Search over share of Ta replaced by V for a target lattice parameter c in Ta5NbC3 (Cm)

This entry records the search for the share of Ta replaced by V at which the lattice parameter c of Ta5NbC3 (Cm) reaches 4.92 Å, within 0.01 Å. Each run is an r2SCAN calculation performed in the unnamed code. Calculations are available only at the following settings: 0, 5, 10 and 20 %.

Starting at 0 %, the value obtained is 4.95 Å. At the extreme setting used first, the value was too high. This leaves only the settings on one side to be tried. The run at 5 % gives 4.94 Å. Although the last step brought the value closer to the target, it was insufficient, and a run at 10 %, further along, follows. It yields 4.92 Å. With this result inside the tolerance, the search is complete after three runs.